Finding the biaxial strain in the (001) plane at which GaAs (zinc blende) reaches a target maximum zone-centre phonon frequency without LO shift

At which biaxial strain in the (001) plane the maximum zone-centre phonon frequency without LO shift of GaAs (zinc blende) comes to 243.3 cm⁻¹, within 1.0 cm⁻¹, is settled here by calculations with MACE-MPA-0 in MACE 0.3.16. Only the settings -3, -1.5, 0, +1.5 and +3 % were available for the runs.

The first run, at 0 %, gives 247.5 cm⁻¹. One run does not reveal in which direction a lower value lies, so a second run is made at −3 %. The result is 257.8 cm⁻¹.

Linear estimation from the last two runs gives about +1.2 %. Of the available settings, +1.5 % lies nearest, and it yields 243.0 cm⁻¹. This is within the tolerance, so the search ends here.